We search 9 crystals of space group R-3m for one with a minimum direct gap of 0.36 eV. A deviation of up to 0.08 eV is accepted. Each candidate is calculated in turn with rev-vdW-DF2 in CP2K 2026.2. We already have the volume per atom of each candidate from earlier calculations. The values are as follows.

| candidate | volume per atom (Å³) |
|---|---|
| YGaN2 | 12.2 |
| SrZrN2 | 14.7 |
| ZrIN | 21.3 |
| CdCN2 | 13.5 |
| Bi2S3 | 26.4 |
| Bi2Se3 | 29.7 |
| Sb2S3 | 24.6 |
| Li4NCl | 12.9 |
| ScAlN2 | 9.9 |

Within crystals of space group R-3m, crystals with a larger volume per atom mostly show a smaller minimum direct gap. This comes from earlier results. It guides which candidate we try. The first candidate is ZrIN. Its minimum direct gap comes out at 1.81 eV. Since the result is too high, the next candidate has a larger volume per atom. It is Bi2S3, whose volume per atom is 26.4 Å³. The calculation gives 0.49 eV. The value is too high. We therefore choose a crystal with a larger volume per atom. That crystal is Bi2Se3, with 29.7 Å³. It gives 0.19 eV. The search ends here without a match. The results so far, together with the rule that guided the search, place the wanted volume per atom between 26.4 Å³ and 29.7 Å³. None of the untried candidates has a volume per atom in that range. The closest result was that of Bi2S3, at 0.49 eV.